# Searching films that contain indium for a chosen surface energy

Here is our question. Which of 9 films that contain indium has a surface energy of 0.693 J/m², within 0.030 J/m²? We calculate the surface energy for one candidate at a time, using PBE in VASP. Earlier calculations give the mean nearest-neighbour distance of each candidate. The table below lists these values.

| candidate | crystal structure | film | mean nearest-neighbour distance (Å) |
|---|---|---|---|
| AgInTe2(100) | P-42_1m | 14.7 Å | 2.734 |
| GaInP2(11-20) | R3m | 6.1 Å | 2.412 |
| InNi2Sn(110) | Heusler | 4.5 Å | 2.684 |
| CaAl2InAs(11-20) | P3m1 | 4.4 Å | 2.684 |
| AlGaInP3(11-20) | P3m1 | 4.0 Å | 2.346 |
| ScGaInN3(100) | P2_1/m | 5.6 Å | 2.023 |
| Al2GaIn2Sb5(11-20) | R3m | 6.8 Å | 2.741 |
| InNiCu(11-20) | P3m1 | 10.6 Å | 2.576 |
| GaIn2SbAs2(010) | Imm2 | 6.5 Å | 2.602 |

We can use earlier results for films that contain indium. In these, a larger mean nearest-neighbour distance usually comes with a lower surface energy. So the mean nearest-neighbour distance helps us choose.

The search starts at AgInTe2(100). There the surface energy is −0.069 J/m². The result is below what we want. We turn to AlGaInP3(11-20), which has a smaller mean nearest-neighbour distance of 2.346 Å. Its calculation gives 0.538 J/m². This result is too low. So we pick a crystal with a smaller mean nearest-neighbour distance. We choose ScGaInN3(100), whose mean nearest-neighbour distance is 2.023 Å. It gives 2.126 J/m². This search ends without finding the wanted crystal. The results so far narrow the mean nearest-neighbour distance down to a range. The search rule narrows it in the same way. That range runs from 2.023 Å to 2.346 Å. No untried candidate has a mean nearest-neighbour distance inside it. The closest we came was AlGaInP3(11-20), at 0.538 J/m².